Among 16 crystals that contain cadmium, the search looks for an elastic constant C44 of 30 GPa, allowing 2 GPa. Each candidate is calculated separately with PET-OMat-S in UPET 0.3.1. Each candidate has a volume per atom from earlier calculations. These are listed below.

\begin{tabular}{lrr}
\hline
candidate & structure & volume per atom (Å³) \\
\hline
ZnCd2Te3 & I-4m2 & 33.98 \\
CrCdTe2 & R3m & 33.17 \\
Mn6Cd2CN & P4/mmm & 12.83 \\
Mg4CdCoO6 & P-3m1 & 10.33 \\
ZnCd3SeS3 & P3m1 & 25.54 \\
Cd2WGeO6 & R3 & 14.17 \\
TiCdCu2S4 & I-42m & 20.49 \\
Rb2HfCdTe4 & P-6m2 & 42.70 \\
HfCdN2 & I4\_1/amd & 12.91 \\
CdSnSb2 & I-42d & 36.31 \\
Cd2SbBr & R-3m & 29.27 \\
HfCdSeO2 & P4/mmm & 18.33 \\
Mg4Zn3CdTe8 & R3m & 32.87 \\
Cd6Mo & Fm-3m & 22.12 \\
CdPbSeS & P4/mmm & 25.61 \\
Zn3CdO4 & P-4m2 & 13.43 \\
\hline
\end{tabular}

Among crystals that contain cadmium, a larger volume per atom has mostly gone with a lower elastic constant C44 in earlier results. The search uses this as a guide.

Run 1: Cd2SbBr, with an elastic constant C44 of 4 GPa. This is too low, so the next candidate has a smaller volume per atom: HfCdSeO2, with 18.33 Å³. It gives 20 GPa. Linear estimate from the last two results: a volume per atom of about 11.49 Å³. The closest remaining candidate is Mg4CdCoO6, at 10.33 Å³. Result: 65 GPa. A straight line through the last two results puts the target at a volume per atom of about 16.55 Å³. Of the remaining candidates, Cd2WGeO6 comes nearest (14.17 Å³) and gives 30 GPa. This crystal is the one sought, and the search stops after four runs.